Using PBE in GPAW 26.7.0, we search for the biaxial strain in the (0001) plane at which the volume per atom of Si3Ge (P3m1) equals 20.92 Å³ within 0.05 Å³. Keep in mind that runs exist for -3, -2, -1 and 0 % only.

The first run, at 0 %, gives 21.26 Å³.

We move to -1 %, since the value so far is too high and stretching a crystal usually gives it more volume. This run gives 20.90 Å³.

This lies within the tolerance of the target, so no further runs are needed.